Goal: find one of 13 films that contain platinum with a maximum atomic spin moment of 1.15 μB, within 0.10 μB. Candidates are calculated one by one with r2SCAN in the unnamed plane-wave code. The structures used here come from an earlier relaxation with PBEsol.

Earlier calculations provide the density of states near the Fermi level for all candidates, as listed here.

| candidate | crystal structure | film | DOS within 0.2 eV of the Fermi level (states/eV per atom) |
|---|---|---|---|
| Co3Ni3Pd2Pt(11-20) | – | 8 Å, Pt at the surface | 0.872 |
| Ni3PdPt2(100) | – | 8 Å, Pt at the surface | 1.087 |
| Co2Ni2Pt(11-20) | R3m | 3.9 Å | 0.847 |
| CoPtRh2(001) | – | 8 Å, Pt at the surface | 1.010 |
| Ti2Co3Pt3(111) | – | 8 Å, Pt at the surface | 0.682 |
| Zn4CoNiPt2(110) | – | 9 Å, Co at the surface | 0.320 |
| MnPt3(111) | Cu3Au type | 6.7 Å | 0.806 |
| Ni4Pd2Pt3(001) | – | 12 Å, Pd at the surface | 1.089 |
| Fe2Ni3Pt3(111) | – | 8 Å, Pt at the surface | 0.547 |
| Mn2PtIr(001) | C2/m | 4.3 Å | 0.844 |
| NiPt3(001) | C2/c | 8.9 Å | 0.975 |
| Fe6AuPt(111) | – | 8 Å, Au at the surface | 1.048 |
| Ni5Pd3Pt2(110) | – | 9 Å, Pt at the surface | 1.135 |

In earlier results for films that contain platinum, the density of states near the Fermi level and the maximum atomic spin moment mostly move in opposite directions. A higher density of states near the Fermi level points to a smaller maximum atomic spin moment. This guides the search.

First we calculate Zn4CoNiPt2(110). The maximum atomic spin moment is 1.82 μB. Above the target, so we move to a higher density of states near the Fermi level. Fe2Ni3Pt3(111) has 0.547 states/eV per atom and gives 3.20 μB. Against the rule of thumb, Fe2Ni3Pt3(111) moved away from the target. Other factors than density of states near the Fermi level matter too. We go on. Since the result was too high, the search moved to NiPt3(001), a crystal with a higher density of states near the Fermi level of 0.975 states/eV per atom. Its value was 1.19 μB. NiPt3(001) meets the target of 1.15 μB, with 1.19 μB. The search took three runs.